# Which of the crystals of space group I4/mmm has the wanted minimum direct gap

Target: a minimum direct gap of 1.66 eV, within 0.08 eV. Candidates: 14 crystals of space group I4/mmm. Each is calculated in turn with PBEsol, using ABINIT 10.8.3.

Table: formation energy for each candidate, from earlier calculations.

```
candidate	formation energy (eV/atom)
SrLi2Ta2O7	-2.886
Pb5Te3S2	-0.396
Ba3Y2S6	-2.083
LiCuO	-1.198
Ba3SeO2	-2.156
Sr2SnO4	-2.451
SrLi2Nb2O7	-2.755
Li2Nb2PbO7	-2.377
Rb2Li2Br2O	-1.572
Ba3SO2	-2.260
Sr2SiO4	-2.953
Cs2HgF4	-2.252
Li2MgTa2O7	-2.607
Ba3TeO2	-1.912
```

Since earlier results for crystals of space group I4/mmm mostly pair a higher formation energy with a smaller minimum direct gap, the search is guided by the formation energy.

The search starts with Pb5Te3S2, which gives 0.24 eV. The result is below the target. A lower formation energy is needed, so Rb2Li2Br2O (-1.572 eV/atom) comes next and gives 2.10 eV. A straight line through the last two results puts the target at a formation energy of about -1.294 eV/atom. Of those left, LiCuO (-1.198 eV/atom) is nearest and gives 1.71 eV. This matches the target of 1.66 eV, so this crystal is the one sought. The search ends after three runs.